The search looks among 8 crystals that contain arsenic for one with a minimum direct gap of 0.7 eV, within 0.1 eV. Each candidate is calculated in turn with SCAN in VASP. Structure relaxation was done earlier, with PBEsol.

The mean atomic mass is already available for each candidate. It is shown in the table.

| candidate | mean atomic mass (u) |
|---|---|
| AlAs (wurtzite) | 51 |
| AlIn3As3P (Pm) | 78 |
| FeAs2 (Pnnm) | 69 |
| Al3As2P (Cmc2_1) | 44 |
| GaAlAs2 (Cm) | 62 |
| Al2AsP (R3m) | 40 |
| BaMg2As2 (P-3m1) | 67 |
| BAs (zinc blende) | 43 |

Earlier results for crystals that contain arsenic suggest a rule. A higher mean atomic mass mostly comes with a smaller minimum direct gap. Candidates were chosen with this in mind.

The first calculation, for BaMg2As2, gives 2.1 eV.

The result is above the target. So the next candidate has a higher mean atomic mass: AlIn3As3P, at 78 u. It gives 0.7 eV.

This crystal is therefore the one sought.